The task is to find the pressure that brings the change in volume per atom of NaTaN2 (R-3m) to -6.17 %, within 0.20 %. Each run is a calculation with r2SCAN in GPAW. Runs are possible only at the settings 2.5, 5, 7.5 and 10 GPa.

A first calculation at 2.5 GPa yields -1.76 %. The first setting lies at the end of the range. Its value is too high. So the search continues on the one side that is left, with 7.5 GPa. This gives -4.81 %. We draw a straight line through the last two results. It meets the target near 9.7 GPa. We run at 10 GPa, the closest setting, and get -6.14 %. The value matches the target within the tolerance. The search is complete after three runs.

All runs from this exercise are collected in the following table. The order is the order of calculation.

```
pressure (GPa)  change in volume (%)
2.5                            -1.76
7.5                            -4.81
10                             -6.14
```